### Pressure required for a target lattice parameter b in Fe5Ni3Pt2 (P2/m)

This record addresses the following question: at which pressure does the lattice parameter b of Fe5Ni3Pt2 (P2/m) reach 2.558 Å, within 0.002 Å? The answer is determined by calculations with PBEsol in VASP 6.6.1. The search is restricted to the computed settings, namely 0, 4, 8 and 12 GPa.

The search begins at 0 GPa, where the result is 2.587 Å. As pressure usually shortens the lattice parameters, and the value obtained so far was too high, the search continued with 8 GPa. The result was 2.559 Å. The search therefore ends, having required two runs in total.